Finding the pressure that gives Tl3AsS3 (R3m) a chosen band gap

At what pressure does the band gap of Tl3AsS3 (R3m) come to 0.89 eV, give or take 0.05 eV? This search answers the question with rSCAN calculations run in VASP. Runs are available at 0, 2, 4 and 6 GPa and at no other settings.

Starting at 0 GPa, we get a result of 1.32 eV. With the first run at a limit of the range and its value too high, the remaining choices all lie on one side. The run at 4 GPa yields 0.80 eV. With the target between the values at 0 GPa and 4 GPa, the next setting is 2 GPa, inside that range, and it yields 1.04 eV. The search ends without a match. The target of 0.89 eV falls between the results of 2 GPa and 4 GPa, which are adjacent among the available settings, yet neither comes within the tolerance. Of the two, 4 GPa is closer, at 0.80 eV, and linear interpolation puts the target near 3.2 GPa.